On the pressure at which CoSi2 (fluorite) attains a prescribed mean nearest-neighbour distance

At what pressure does the mean nearest-neighbour distance of CoSi2 (fluorite) come to 2.2892 Å, within a tolerance of 0.0030 Å? This is settled by calculations at the PBE level in GPAW. Calculations are, however, available only at 0, 5, 10 and 15 GPa, so the answer must be drawn from these settings alone.

The calculation at 0 GPa returns 2.3261 Å. 10 GPa is the setting taken next. The reasoning is straightforward: the value is at present too high, and pressure usually brings the atoms closer together. At 10 GPa the calculation gives 2.2879 Å. The result lies within the tolerance, so no further runs are needed.